The task is to find, among 9 sheets that contain sulfur, a crystal with an electron affinity of 4.37 eV, give or take 0.04 eV. We compute the candidates one by one with LDA in ABINIT 10.8.3. The relaxed structures come from PBE+D3(BJ).

Earlier calculations give the band gap of each candidate. They are listed below.

```
candidate                form  band gap (eV)
WMoS4            single layer          1.783
WS2                  3 layers          1.070
MoS2       parallel, S over S          1.500
WSeS                 2 layers          1.313
PtSnS4               3 layers          0.972
GaS                  2 layers          1.859
SnS2             single layer          1.382
WMo2S6           single layer          1.715
GeS2                 2 layers          1.058
```

In sheets that contain sulfur, a smaller electron affinity mostly goes with a larger band gap, according to earlier results. This guides the search.

First candidate: GeS2, with 4.71 eV. Above target. WSeS has a larger band gap, 1.313 eV, and gives 4.53 eV. From the last two results, a straight line gives about 1.540 eV for the band gap. We take MoS2 (1.500 eV) and get 4.42 eV. The value is above the target. We move to a larger band gap and try WMo2S6 (1.715 eV), which gives 4.37 eV. This crystal is the one we were looking for.